## Finding the pressure that gives Cs2AgBiBr6 (Fm-3m) a chosen mean nearest-neighbour distance

The goal is a mean nearest-neighbour distance of 2.931 Å for Cs2AgBiBr6 (Fm-3m), with a tolerance of 0.010 Å. We vary the pressure and calculate each case with HSE06 in VASP. Runs can only be made at 0, 2, 4 and 6 GPa.

The first run, at 2 GPa, gives 2.998 Å. Here the result is too high. Since pressure usually brings the atoms closer together, we can tell where to look rather than guess. The next run uses 4 GPa, and it yields 2.935 Å. At 4 GPa we obtain 2.935 Å, and the target is met. In total the search took two runs.